At which biaxial strain in the (0001) plane does the band gap of In6WO12 (R-3) reach 2.132 eV, within 0.010 eV? Calculations with LDA in VASP 6.6.1 answer this. Structures were relaxed beforehand with PBEsol. The available settings are limited to -1.5, -0.75, 0, +0.75 and +1.5 %.

The first run, at 0 %, gives 2.080 eV. This is too low, and one run does not show which way to go. A second run at +0.75 % gives 2.023 eV. A linear estimate through the last two results gives about -0.68 %. Nearest available is -0.75 %: 2.135 eV. That is close enough to the target, so the search stops here.